The task: find the biaxial strain in the (001) plane at which ScAlO3 (C2/m) has an in-plane stress of -5.7 GPa, to within 0.5 GPa. We compute with PBEsol in GPAW 26.7.0. Runs are possible at -1.6, -0.8, +0.8 and +1.6 %, and at no other setting.

A first run at +1.6 % returns 5.2 GPa. The current result is too high. We use the fact that more stretching needs more tensile stress and choose -0.8 % as the next setting. This run gives -2.7 GPa. The linear estimate from the last two runs points to about -1.71 %. We run at -1.6 %, the closest available setting, and obtain -5.5 GPa. With this run the target -5.7 GPa is met within the tolerance. The search is complete after three runs.